## Finding the pressure that gives Ga4As3P (P3m1) the wanted volume per atom

The goal is a volume per atom of 22.48 Å³, within 0.09 Å³, for Ga4As3P (P3m1). The setting to adjust is the pressure, and each run uses PBE in VASP 6.6.1. Runs can only be set up at the following settings: 0, 1.5, 3, 4.5 and 6 GPa.

We start at 0 GPa and obtain 22.97 Å³. So far the result is too high, and it is known that pressure lowers the volume per atom. The search therefore continues with 1.5 GPa and obtains 22.47 Å³.

That is close enough to 22.48 Å³ to lie within the tolerance, so the search stops after two runs. Exactly 22.48 Å³ corresponds, by interpolation between the runs, to about 1.47 GPa.